At which strain along [11-20] under uniaxial stress does the uniaxial stress of HfTa4NbC6 (P3m1) come to 9.870 GPa, within 1.000 GPa? We answer this with PET-OMat-S calculations in UPET 0.3.1. Runs are possible only at -2.4, -1.2, +1.2 and +2.4 %.

The first run, at +1.2 %, gives 4.809 GPa. The value so far is too low. Since more stretching needs more tensile stress, the next run used +2.4 %, which gave 9.531 GPa. This is close enough to the target, and the search ends after two runs.